From a set of 11 crystals of space group P-4m2, a crystal with a volume per atom of 15.936 Å³ is sought, with a tolerance of 0.500 Å³. The volume per atom is computed for one candidate at a time using SevenNet-0 in SevenNet 0.13.0.

Each candidate is listed below together with its mean atomic mass, which is already known.

| candidate | mean atomic mass (u) |
|---|---|
| ScGaN2 | 35.67 |
| ZrHf3Se8 | 104.87 |
| TaInN2F2 | 60.30 |
| CrPt2W5 | 170.17 |
| RbVCuN2 | 45.59 |
| In2AsN | 79.64 |
| Fe2Co3Ni3 | 58.07 |
| TiAl2Co2Ni | 46.40 |
| SiGe2Sn | 73.01 |
| MoSiC2 | 37.01 |
| Ga2SbP | 73.05 |

Earlier results for crystals of space group P-4m2 show that those with a higher mean atomic mass mostly have a larger volume per atom. This relation is used to guide the choice of candidates.

The first calculation is carried out for Ga2SbP and yields a volume per atom of 24.755 Å³. This is too high, so a crystal with a lower mean atomic mass is chosen next: ScGaN2, with a mean atomic mass of 35.67 u. It gives 13.214 Å³. A linear estimate from the two most recent results puts the target near a mean atomic mass of 44.49 u. The nearest remaining candidate is RbVCuN2 (45.59 u), which yields 16.150 Å³. This crystal meets the criterion, and no further candidates need to be examined.